I wanted to find the pressure at which Ti2ZnSn (Pmmm) had a Fermi velocity of 3.693 ×10⁵ m/s, to within 0.007 ×10⁵ m/s, and ran r2SCAN+rVV10 calculations in the unnamed code to find it. Only the settings 0, 1.5, 3, 4.5 and 6 GPa were available for runs, so I could not check anything in between.

The first run, at 0 GPa, gave 3.588 ×10⁵ m/s. The result from the first run, made at an end setting, was too low. Because no setting existed past that end, the search could only continue in one direction, and 1.5 GPa gave 3.626 ×10⁵ m/s. A linear estimate from the previous two points gave about 4.1 GPa. I ran the nearest available setting, 4.5 GPa, which gave 3.696 ×10⁵ m/s. That was within the tolerance of the target, so the search stopped there.

All runs mentioned so far are collected below in the order they were carried out.

| pressure (GPa) | mean Fermi velocity (×10⁵ m/s) |
|---|---|
| 0 | 3.588 |
| 1.5 | 3.626 |
| 4.5 | 3.696 |